Which of 13 crystals of three elements has a minimum direct gap of 2.59 eV, within 0.20 eV? The minimum direct gap is calculated with LDA in Quantum ESPRESSO for one candidate at a time. The structures used here had been relaxed beforehand with PBEsol. For every candidate the mean atomic mass is already known, as listed below.

| candidate | structure | mean atomic mass (u) |
|---|---|---|
| Mg4Se3S | Pm | 46 |
| YInN2 | P-4m2 | 58 |
| AuReO4 | I4_1/a | 75 |
| Al5SbAs4 | R3m | 56 |
| Si2N2O | Cmc2_1 | 20 |
| Zn2TeS | R3m | 73 |
| GaInO3 | R3c | 47 |
| HfTiO4 | P2_1/m | 48 |
| MgSiO3 | C2/c | 20 |
| Pb5Te4S | C2/m | 158 |
| ZrP2S6 | Fdd2 | 38 |
| Cs2PtCl6 | Fm-3m | 75 |
| Cs2TeCl6 | Fm-3m | 67 |

The choice is guided by earlier results for crystals of three elements: in these, a higher mean atomic mass mostly comes with a smaller minimum direct gap.

Calculated first, AuReO4 gives 0.81 eV. Since the result is too low, the next candidate has a lower mean atomic mass. This is Mg4Se3S, at 46 u, and it gives 2.54 eV. The crystal thus meets the target within the tolerance, and the search ended.